The task is to pick from 9 crystals of space group P4_2/mmc the one whose maximum zone-centre phonon frequency without LO shift is 1607.8 cm⁻¹, to within 50.0 cm⁻¹. Each candidate in turn is calculated with PET-OMAD-S, using UPET 0.3.1. From earlier calculations, the candidates have these mean nearest-neighbour distances:

```
candidate  mean nearest-neighbour distance (Å)
CuSe                                    2.3804
PdS                                     2.3094
NiSe                                    2.2903
NiS                                     2.1650
AgSnAs                                  2.6232
MoH                                     1.8224
AlWMo2                                  2.5294
ZrH                                     2.0252
NiH                                     1.6404
```

Among crystals of space group P4_2/mmc, those with a larger mean nearest-neighbour distance mostly have a lower maximum zone-centre phonon frequency without LO shift, according to earlier results. The search follows this. ZrH is tried first. Its maximum zone-centre phonon frequency without LO shift is 1347.6 cm⁻¹. That is too low. So we take a crystal with a smaller mean nearest-neighbour distance: MoH, at 1.8224 Å. It gives 1597.4 cm⁻¹. This is the crystal we looked for.